**Selecting from crystals of space group Pm that contain germanium by their mean nearest-neighbour distance**

The aim is to find, among 12 crystals of space group Pm that contain germanium, a crystal whose mean nearest-neighbour distance is 2.485 Å within 0.030 Å. We calculate one candidate after another, using PBEsol in Quantum ESPRESSO 7.5.

The mean atomic mass needs no new calculation. The values for all candidates are these:

```
candidate	mean atomic mass (u)
CoNi2PdGe4	71.66
Si2Ge3SnN8	36.06
SiGe5N8	35.95
ZrSi4GeN8	27.73
NbV3Si3Ge	50.33
Ti3VSi2Ge2	49.50
V2W2Si5Ge3	68.99
Si4GeSnN8	29.70
PtIrSiGe	122.00
Ta2W2Si5Ge3	90.66
Ni3IrSi2Ge2	71.22
ZrHfSiGeO8	41.54
```

Earlier results for crystals of space group Pm that contain germanium show that those with a higher mean atomic mass mostly have a larger mean nearest-neighbour distance, and we use this to guide the choice. NbV3Si3Ge goes first, with a mean nearest-neighbour distance of 2.528 Å. That is too high, so next comes a crystal with a lower mean atomic mass: Ti3VSi2Ge2, whose mean atomic mass is 49.50 u. It gives 2.485 Å. This is the crystal we were looking for, and the search ends here.